**Tuning the band gap of Cd4PTe2Br (Pmm2) by strain along [100] under uniaxial stress**

The aim is to find the strain along [100] under uniaxial stress that brings the band gap of Cd4PTe2Br (Pmm2) to 1.02 eV, to within 0.01 eV. Calculations use GLLB-SC in GPAW 26.7.0. Structural relaxation was done separately, with PBE. Runs can only be done at 0, +0.8, +1.6 and +2.4 %.

At 0 %, the first result is 0.89 eV. Since the opening run used a limiting setting and its value was too low, only one side is left to try. Running +1.6 % next gives 0.98 eV. Next, a linear estimate: about +2.31 %. The nearest available setting is +2.4 %, and it gives 1.02 eV. That is close enough to the target of 1.02 eV, and the search stops here.